# Which of the crystals with the cubic perovskite structure meets the formation energy requirement

The goal is a formation energy of -3.6087 eV/atom, within 0.0800 eV/atom, and the candidates are 11 crystals with the cubic perovskite structure. Calculations with PET-MAD-S 1.6+D3(BJ) in UPET 0.3.1 are done for one candidate at a time. For each candidate, the mean nearest-neighbour distance has been calculated before. These values are collected in the table below.

```
candidate  mean nearest-neighbour distance (Å)
NaCdF3                                    2.34
RbCdF3                                    2.38
KMgF3                                     2.14
CsCdF3                                    2.41
CsPbF3                                    2.61
RbMgF3                                    2.19
CsPbBr3                                   3.19
KCdF3                                     2.36
CsPbI3                                    3.41
CsPbCl3                                   3.06
CsMgF3                                    2.26
```

Since earlier results for crystals with the cubic perovskite structure mostly pair a larger mean nearest-neighbour distance with a higher formation energy, the mean nearest-neighbour distance of each candidate serves as a guide to its formation energy.

First, CsMgF3 is calculated, giving -3.5184 eV/atom. That is too high. A candidate with a smaller mean nearest-neighbour distance is needed, so RbMgF3 (2.19 Å) comes next and gives -3.6094 eV/atom. That value is close enough to -3.6087 eV/atom, so this crystal is the one sought, found after two runs.